**Volume per atom across crystals that contain caesium: a screening study**

One candidate at a time, the volume per atom of 10 crystals that contain caesium is calculated with PBE in GPAW until one lies within 0.80 Å³ of 38.13 Å³. The table below lists the mean atomic mass, already known, for each candidate.

```
candidate      structure  mean atomic mass (u)
Cs2LiInCl6         Fm-3m                 60.03
Cs2RbGa9           I-4m2                 81.57
CsK3Cd2Hg2Sb4         Pm                113.60
CsRbLi4Br6          C2/m                 60.46
CsAuI3            I4/mmm                142.12
Cs5AgSe2S             Cm                106.94
Cs2CdF4           I4/mmm                 64.89
Cs2PdCl4          P4/mmm                 73.43
Cs2TaBiS6          Fm-3m                 84.81
Cs4P3Br3              Cm                 86.43
```

For crystals that contain caesium, earlier results point to a link: a higher mean atomic mass usually comes with a larger volume per atom. The search uses this as a guide.

1. A first calculation, for Cs2LiInCl6, yields a volume per atom of 28.67 Å³.
2. Too low. Next comes Cs2TaBiS6, whose mean atomic mass is higher, at 84.81 u, and its result is 28.74 Å³.
3. The value lies below the target, so the search turns to a higher mean atomic mass and takes CsK3Cd2Hg2Sb4, at 113.60 u. This gives 37.62 Å³.

That value lies close enough to 38.13 Å³, and this crystal ends the search after three runs.